## Finding the biaxial strain in the (001) plane that gives SiO2 (rutile) the right minimum direct gap

The question is which biaxial strain in the (001) plane gives SiO2 (rutile) a minimum direct gap of 5.599 eV, within a tolerance of 0.030 eV. Each step is a calculation with revPBE+D3(BJ), carried out in CP2K 2026.2. Because runs can only be performed at -2, -1, 0, +1 and +2 %, the question comes down to choosing among these settings.

The first run, at 0 %, gives 5.416 eV.

The result lies below the target. To find out which way to go, a second run is made at -1 %, and it gives 5.596 eV. With that, the target of 5.599 eV is met within the tolerance, and two runs turned out to be enough.